For Mn3SnN (R-3m), the biaxial strain in the (0001) plane giving a mean nearest-neighbour distance of 2.171 Å (within 0.001 Å) is determined by a series of PBE runs in VASP. No settings other than 0, +0.5, +1 and +1.5 % were considered in the runs.

A first run at 0 % gives 2.151 Å. It is known that stretching a crystal usually moves its atoms apart. As the current value is too low, +0.5 % is run next and gives 2.157 Å. A linear estimate from the last two runs places the target at about +1.67 %, so the nearest available setting, +1.5 %, is used. It gives 2.170 Å. This result lies within the tolerance, so no further runs are made.